In this example we wanted to know at which biaxial strain in the (001) plane the Fermi velocity of Cu2SeO (P-4m2) reached 4.64 ×10⁵ m/s, within 0.01 ×10⁵ m/s. We answered this with PBE calculations in SIESTA. We restricted ourselves to -1.6, -0.8, 0, +0.8 and +1.6 %, because no calculations could be carried out at any other setting.

Our first run was at 0 %. It gave 4.68 ×10⁵ m/s. That was too high. To learn which way the value changed, we ran a second calculation at -1.6 %, which gave 4.60 ×10⁵ m/s. A straight line through the last two runs reached the target at about -0.80 %. The nearest setting available was -0.8 %, which gave 4.64 ×10⁵ m/s. This met the target of 4.64 ×10⁵ m/s within the tolerance, so we stopped.

Here are all of the runs from this walkthrough, listed in the order they were made.

| strain (%) | mean Fermi velocity (×10⁵ m/s) |
|---|---|
| 0 | 4.68 |
| -1.6 | 4.60 |
| -0.8 | 4.64 |